The search covers 9 crystals of space group Pm-3m and seeks a density of states near the Fermi level of 0.487 states/eV per atom, within 0.020 states/eV per atom. The density of states near the Fermi level of each candidate is calculated separately with rev-vdW-DF2 in CP2K 2026.2.

Earlier calculations give the volume per atom of each candidate, listed in the following table.

| candidate | volume per atom (Å³) |
|---|---|
| Bi | 35.9 |
| Hf4C3N | 12.2 |
| La3TlC | 28.8 |
| InNi3N | 11.6 |
| La3InN | 27.3 |
| Ta3InC | 16.2 |
| Zr4C3N | 12.9 |
| Y3PbC | 23.6 |
| Ti4C3N | 9.9 |

For crystals of space group Pm-3m, earlier results indicate that the volume per atom and the density of states near the Fermi level mostly rise together: a larger volume per atom tends to accompany a higher density of states near the Fermi level. The choice of candidates follows this.

The search starts with Bi, whose density of states near the Fermi level comes out as 0.581 states/eV per atom. Too high a value calls for a smaller volume per atom, so La3TlC (28.8 Å³) follows. It gives 0.658 states/eV per atom. Against the rule of thumb, the result for La3TlC lies further from the target. The volume per atom alone does not determine the outcome, so the search proceeds. To bring the value down, the next candidate is Y3PbC, with a smaller volume per atom of 23.6 Å³. Its result is 0.455 states/eV per atom. A straight line through the previous two results reaches the target at a volume per atom of about 24.4 Å³. Calculating La3InN, the closest remaining candidate at 27.3 Å³, gives 0.481 states/eV per atom. This is the crystal that was looked for, and the search ends.